Using PBE in the unnamed plane-wave code, we look for the strain along [010] under uniaxial stress at which TiWO5 (Pmn2_1) has a transverse strain of 0.184 %, give or take 0.030 %. Only the settings -2, -1, +1 and +2 % can be used for runs.

A first run at +1 % yields −0.167 %. The current value is too low. Since a crystal that is stretched in one direction usually shrinks across it, the next setting has to lie on the side that corrects this, which is −1 %. It gives 0.169 %. This meets the target within the tolerance, and the search is complete after two runs.